This section searches 13 crystals that contain gallium for a formation energy of -0.228 eV/atom within 0.030 eV/atom. Each candidate is calculated in turn with PBE in VASP. The following table shows the mean nearest-neighbour distance of each candidate, taken from earlier calculations.

\begin{tabular}{lrr}
\hline
candidate & structure & mean nearest-neighbour distance (Å) \\
\hline
Al4GaInN6 & P3m1 & 1.93 \\
GaInCu2O4 & Pmma & 1.92 \\
GaInBN3 & P3m1 & 1.80 \\
MnGaPtOs & R3m & 2.64 \\
Al2GaInSb4 & I-42m & 2.71 \\
AlGaIn2Sb4 & P-4m2 & 2.75 \\
ScGaInN3 & P-3m1 & 2.23 \\
Ga3InTe4 & I-42m & 2.90 \\
Li4GaTl3Se8 & R3m & 2.51 \\
ScAl2GaB2N6 & Cm & 1.72 \\
Al2GaSb2P & P3m1 & 2.54 \\
Al5Ga2As5P2 & R3m & 2.44 \\
Cr4GaCuS8 & F-43m & 2.33 \\
\hline
\end{tabular}

Earlier results establish a rule that holds for crystals that contain gallium: the mean nearest-neighbour distance and the formation energy mostly rise together. This rule steers the search. We calculate AlGaIn2Sb4 first and obtain -0.129 eV/atom. Since the result is too high, the next candidate has a smaller mean nearest-neighbour distance. We choose MnGaPtOs (2.64 Å) and obtain -0.178 eV/atom. Drawing a straight line through the two latest results, we expect the target at a mean nearest-neighbour distance of about 2.53 Å. We take Al2GaSb2P, at 2.54 Å the closest left, and obtain -0.233 eV/atom. This crystal meets the target of -0.228 eV/atom, and the search stops.